The pressure at which LaCu2 (P6/mmm) reaches a target density

This section searches for the pressure that brings the density of LaCu2 (P6/mmm) to 7.54 g/cm³, within 0.04 g/cm³. All runs use optB88-vdW in SIESTA 5.4.2. Our runs are limited to the settings 0, 2.5, 5, 7.5 and 10 GPa.

At 0 GPa, our first run yields 7.09 g/cm³. So far the result is too low. We know that pressure raises the density. This points to 2.5 GPa, which yields 7.33 g/cm³. A linear estimate from the last two points puts the target at about 4.7 GPa. The closest setting available is 5 GPa, and it yields 7.54 g/cm³. This lies within the tolerance of the target, so the search ends after three runs.